### Tuning the linear thermal expansion coefficient at 300 K of CuRhO2 (R-3m) through the share of Rh replaced by Al

Which share of Rh replaced by Al brings the linear thermal expansion coefficient at 300 K of CuRhO2 (R-3m) to 6.3 ×10⁻⁶/K, within 0.1 ×10⁻⁶/K? PBEsol calculations in VASP give the answer. Settings are limited to 0, 33.3, 66.7 and 100 %.

At 66.7 %, the first run gives 5.6 ×10⁻⁶/K. That is too low, and one run does not show which way to go, so a second run follows at 100 %: 6.4 ×10⁻⁶/K. The result is within tolerance, which ends the search after two runs.